Problem: which of 13 crystals of space group P1 has a minimum direct gap of 2.3 eV, within 0.2 eV? We calculate the minimum direct gap one candidate at a time, with r2SCAN in the unnamed code. For each candidate, the mean nearest-neighbour distance is known from earlier work. We list them here.

```
candidate      mean nearest-neighbour distance (Å)
Mg4Se3S5                                      2.33
ZnAu2GeTe2Se2                                 2.47
Al2GaInSbP3                                   2.42
ZnAg2GeTe2Se2                                 2.53
ZnGa2CdCu2S6                                  2.30
Na2H6SeSO10                                   1.34
Ba4Se3S5                                      2.55
GeSnSeS3                                      2.28
Ba3SrMo4O16                                   1.92
GaInSiGeO7                                    1.74
YInSiGeO7                                     1.77
Zn2HgTe3                                      2.68
LuYAl6O12                                     1.82
```

Earlier results give us a guide for crystals of space group P1. In them, the mean nearest-neighbour distance and the minimum direct gap mostly move in opposite directions. So a larger mean nearest-neighbour distance points to a smaller minimum direct gap. Step 1: calculate Na2H6SeSO10. The result is 4.8 eV. We are above the target. We therefore move to a larger mean nearest-neighbour distance. The candidate Ba3SrMo4O16 has 1.92 Å and gives 4.4 eV. This is too high. So we choose a crystal with a larger mean nearest-neighbour distance: Al2GaInSbP3, with 2.42 Å. It gives 1.1 eV. We draw a straight line through the last two results. It reaches the target near a mean nearest-neighbour distance of 2.24 Å. The closest candidate left is GeSnSeS3 (2.28 Å), which gives 2.4 eV. This is within the tolerance. So this crystal is the one we were looking for.